## Screening crystals with the zinc-blende structure for a chosen refractive index

This search covers 12 crystals with the zinc-blende structure. The target is a refractive index of 1.93, within 0.05, and each candidate gets its own r2SCAN run in the unnamed code. For each candidate, the band gap is known from earlier calculations:

| candidate | band gap (eV) |
|---|---|
| CdS | 1.544 |
| BSb | 0.860 |
| MgSe | 3.334 |
| GeC | 1.898 |
| GaN | 2.169 |
| BeTe | 2.375 |
| BP | 1.412 |
| GaP | 1.848 |
| BeSe | 3.125 |
| CaSe | 3.697 |
| BeO | 7.786 |
| ScN | 2.829 |

Earlier results show a trend for crystals with the zinc-blende structure. A larger band gap usually comes with a lower refractive index. We choose candidates with this in mind.

1. First candidate: BeSe, with 2.36.
2. This is too high, so we pick a crystal with a larger band gap: CaSe, at 3.697 eV. It gives 1.91.

That matches 1.93. The search ends after two runs.